**A target band gap for Na2LiAg2F5 (Imm2): search over the pressure**

For Na2LiAg2F5 (Imm2), a band gap of 2.601 eV is wanted, within 0.004 eV. The pressure that gives it is found from HSE06@PBE calculations in GPAW. Relaxation of the structures was done beforehand, with PBE. Calculations can be carried out at 0, 3, 6 and 12 GPa, and at no other settings.

The search is started at 0 GPa. The result is 2.683 eV. Too high a value was returned by the first run. That run had been made at an extreme setting. For this reason the remaining candidates all lie on one side, and 6 GPa is taken next. The result is 2.632 eV. By a linear estimate, about 9.6 GPa is needed. This is rounded to 12 GPa. There, 2.600 eV is obtained. With this, the tolerance is met after three runs. No further runs are made.

For reference, the runs are tabulated below in the sequence in which they were performed.

```
pressure (GPa)  band gap (eV)
0                       2.683
6                       2.632
12                      2.600
```